# Searching crystals of space group Pmmn for a chosen volume per atom

Which of 8 crystals of space group Pmmn has a volume per atom of 8.31 Å³, within 0.50 Å³? To answer this, we calculate the volume per atom with PBEsol in VASP, one candidate at a time.

The mean atomic mass is already known for every candidate and is listed in the table below.

```
candidate  mean atomic mass (u)
TiNF                      26.96
HF                        10.00
NiSi                      43.39
CuTe                      95.57
RuB2                      40.90
TiNCl                     32.44
TiIN                      62.92
TiClO                     33.11
```

Since earlier results for crystals of space group Pmmn show that a higher mean atomic mass mostly goes with a larger volume per atom, we can use the mean atomic mass to guide the choice.

The search starts with TiIN, which gives 20.69 Å³.

Too high. HF, with a lower mean atomic mass of 10.00 u, comes next. It yields 8.17 Å³.

With this result the search ends: this crystal is the one that was looked for.